**On the pressure required for a given density of CuAg2Sn (P-6m2)**

The task is to find the pressure at which the density of CuAg2Sn (P-6m2) reaches 9.6 g/cm³, within 0.1 g/cm³. This is answered by calculations with PET-MAD-S 1.6 in UPET 0.3.1. Runs are possible at 0, 4, 8 and 12 GPa, and at no intermediate or other setting.

A first run is made at 0 GPa. It gives 9.2 g/cm³. The current value is too low. It is known that pressure raises the density, so the search continues with 4 GPa, which yields 9.6 g/cm³. The target is thus met within the tolerance, and the search concludes after two runs.